# Searching point defects in crystals that contain selenium for a target change in volume per atom

The aim is to find, among 14 point defects in crystals that contain selenium, one whose change in volume per atom is −1.88 % within 0.10 %. Candidates are done one at a time, with PBE+D3(BJ) in VASP.

The candidates and their distances to the site's neighbours from earlier calculations are listed in the table.

| candidate | crystal structure | defect | mean distance to neighbours (Å) |
|---|---|---|---|
| Ti2TeSe2S | P-3m1 | 25% P | 2.3844 |
| Pt4Te3Se3S2 | P3m1 | As-doped, cell of 36 atoms | 2.4857 |
| W4TeSe7 | P3m1 | Sb-doped, cell of 48 atoms | 2.7475 |
| Ga6In2Te3Se5 | P3m1 | 16.7% Sn | 2.9389 |
| ZrSn2Se5S | P3m1 | In-doped, cell of 36 atoms | 2.7443 |
| Bi2Sb2Se3S3 | Pm | 8.33% P | 2.6716 |
| Sn2TeSeS2 | P3m1 | 12.5% As | 2.6942 |
| Sb2Se3 | Pnma | 12.5% Ti | 2.6925 |
| NbMo3Se4S4 | P3m1 | As-doped, cell of 36 atoms | 2.5535 |
| ZrHf2Se4S2 | P3m1 | Sb-doped, cell of 36 atoms | 2.9126 |
| BiSbSe3 | R3m | Pb-doped, cell of 35 atoms | 3.0348 |
| BiSbTe2Se | R3m | Cl-doped, cell of 30 atoms | 2.9769 |
| In4TeSeS2 | P3m1 | As-doped, cell of 32 atoms | 2.6443 |
| Mo2SeS3 | Pmn2_1 | 25% Fe | 2.2872 |

Earlier results on point defects in crystals that contain selenium give a trend. Where the distance to the site's neighbours is larger, the change in volume per atom is mostly larger. The choice of candidate follows it. Cl-doped BiSbTe2Se goes first and gives 0.73 %. This is above the target. A candidate with a smaller distance to the site's neighbours is needed, and As-doped In4TeSeS2 (2.6443 Å) is chosen. It gives −1.94 %. This is the crystal sought. The search took two runs.